Let's find which of 13 crystals that contain zirconium reaches a density of states near the Fermi level of 0.337 states/eV per atom, within 0.030 states/eV per atom. The density of states near the Fermi level of each candidate comes from LDA in Elk, one at a time. Before these calculations, the crystal structures had already been relaxed with r2SCAN. We start with the mean atomic mass, which is known for all of them.

| candidate | structure | mean atomic mass (u) |
|---|---|---|
| ZrHfN2 | R-3m | 74.43 |
| Zr4O | Pm-3m | 76.18 |
| ZrWSi2 | Pmmm | 82.81 |
| ZrH | P4_2/mmc | 46.12 |
| ZrHfN2 | P-6m2 | 74.43 |
| ZrAg | P4/nmm | 99.55 |
| ZrTi2MoC4 | C2/m | 41.37 |
| Zr3Cu | Cu3Au type | 84.30 |
| ZrTaW | Imma | 152.00 |
| Zr2Hf2CN3 | R-3m | 74.18 |
| ZrPt | CsCl type | 143.15 |
| Zr3C2 | P-3m1 | 59.54 |
| ZrRuSi | P-62m | 73.46 |

So for crystals that contain zirconium, the earlier results suggest a rule: when the mean atomic mass is higher, the density of states near the Fermi level is mostly higher too. We use that to pick candidates.

1. Let's begin with Zr3Cu. Its density of states near the Fermi level is 1.252 states/eV per atom.
2. We're over the target, so the next candidate should have a lower mean atomic mass. ZrTi2MoC4 has 41.37 u, and it comes out at 0.348 states/eV per atom.

This result falls within the tolerance, which makes this crystal the one being looked for.